Find the biaxial strain in the (001) plane at which HfTiPb2O6 (P4mm) has an in-plane stress of −3.346 GPa, within 0.400 GPa. The runs use PBEsol in VASP. Only the settings -2, -1, +1 and +2 % can be used for runs.

Run 1, at +1 %, gives 2.579 GPa. The value is too high. We know that more stretching needs more tensile stress, so −1 % is the setting to try, and it yields −2.424 GPa.

The last step went the right way but not far enough, so the next run is at −2 %, further on. It gives −4.355 GPa. The search ends without a match: −2 % and −1 % are neighbouring settings whose results bracket −3.346 GPa, yet both miss the tolerance. Closest is −1 % (−2.424 GPa). Linear interpolation places −3.346 GPa at about −1.5 %.